For ZrMn4Al8 (I4/mmm), the pressure is sought at which the density comes to 5.097 g/cm³ within 0.010 g/cm³. The runs use PBEsol in VASP. Calculations are available only at the following settings: 0, 2, 4, 6 and 8 GPa.

A first run is made at 0 GPa. It gives 4.857 g/cm³. The result is too low, and because pressure raises the density, the next setting is 4 GPa. It yields 4.979 g/cm³.

A straight line through the two latest runs gives about 7.9 GPa. Rounded to the nearest setting, 8 GPa, the run yields 5.093 g/cm³. The target of 5.097 g/cm³ is thus met within the tolerance, and the search stops here.